### Finding a crystal with a chosen density of states near the Fermi level among crystals that contain iron

Using PBE calculations in SIESTA, one crystal at a time, we look among 10 crystals that contain iron for a density of states near the Fermi level of 1.2 states/eV per atom, within 0.1 states/eV per atom. The crystal structures used here had been relaxed beforehand with another method, LDA. Before any calculation, the mean atomic mass of all candidates is known. It is listed below.

```
candidate,mean atomic mass (u)
Li2InFeO4 (I-4m2),31
HfTiFe2O6 (R3),43
Mn2FeCo (Pmmm),56
FeCoNi4Pt2 (Pmmm),92
Fe3CoNiPt (P4mm),80
Fe3CoNiPt (P3m1),80
CaFe2AsP (I4mm),52
FeNi3 (Cu3Au type),58
Fe3CoNiPd (P4mm),65
BaLaFe2O6 (Fm-3m),48
```

To guide the choice, we use what earlier results for crystals that contain iron show, namely that a higher mean atomic mass usually comes with a higher density of states near the Fermi level.

1. Beginning with CaFe2AsP, we find 0.4 states/eV per atom.
2. This is too low, so we turn to a crystal with a higher mean atomic mass: FeCoNi4Pt2, whose mean atomic mass is 92 u. It gives 1.2 states/eV per atom.

This crystal is therefore the one we were looking for.